Goal: find the biaxial strain in the (001) plane that gives Ga3InSb2As2 (Cmm2) a density of 5.32 g/cm³, to within 0.01 g/cm³. Each run is a PBE calculation in GPAW 26.7.0. The available settings are -1, 0, +1 and +2 %. No other settings can be run.

Starting at 0 % yields 5.26 g/cm³. The value so far is too low. Since stretching a crystal usually lowers its density, the next setting is −1 %. It gives 5.32 g/cm³. The value is close enough. The search ends after two runs.